# Locating a specified substitution energy among point defects in crystals that contain nitrogen

This memo records a search among 11 point defects in crystals that contain nitrogen for a substitution energy of 3.674 eV within 0.200 eV, calculating one candidate at a time with PBEsol in the unnamed code. Change in volume per atom for each candidate, from earlier calculations:

| candidate | crystal structure | defect | change in volume (%) |
|---|---|---|---|
| ScCu2N2Cl | P-6m2 | Zr-doped, cell of 24 atoms | 0.9 |
| CrMo3N4 | P-3m1 | Al-doped, cell of 32 atoms | 0.3 |
| AlN | wurtzite | Ga-doped, +2.4% biaxial strain in the (0001) plane, cell of 72 atoms | 0.2 |
| ZnAlNO | Pca2_1 | As-doped, cell of 32 atoms | 5.0 |
| Ge3Sn3N8 | C2 | Sb-doped, cell of 28 atoms | 3.6 |
| CuBC4N4 | P-43m | In-doped, cell of 40 atoms | 2.8 |
| ZrHfN2 | Pm | B-doped, cell of 24 atoms | 1.6 |
| MnSiN2 | Pna2_1 | Ga-doped, cell of 32 atoms | 0.9 |
| TaN | WC type | V-doped, cell of 36 atoms | -1.0 |
| Zr2CN | Pmmm | S-doped, +3% biaxial strain in the (100) plane, cell of 32 atoms | 1.3 |
| SrN6 | Fddd | Si-doped, cell of 42 atoms | 2.4 |

Guide for point defects in crystals that contain nitrogen: a larger change in volume per atom mostly means a higher substitution energy, according to earlier results.

Starting with Sb-doped Ge3Sn3N8, the calculated substitution energy is 2.473 eV.

The last value is too low. Moving to a larger change in volume per atom, the next candidate is As-doped ZnAlNO, with 5.0 %. It gives 3.721 eV.

This crystal is the one sought. The search is complete.